Work function of NbW (Cmmm) as a function of thickness of a film with (010) faces

This experiment determines, with PBEsol in the unnamed plane-wave code, the thickness of a film with (010) faces at which NbW (Cmmm) has a work function within 0.003 eV of 4.698 eV. Only the settings 6.8, 9, 11.3 and 13.5 Å are available for the calculations.

Run 1, at 13.5 Å, gives 4.675 eV. Since the result at the extreme setting was already too low, the search continues on the one remaining side with 9 Å, which gives 4.698 eV. The value is within the tolerance, which ends the search after two runs.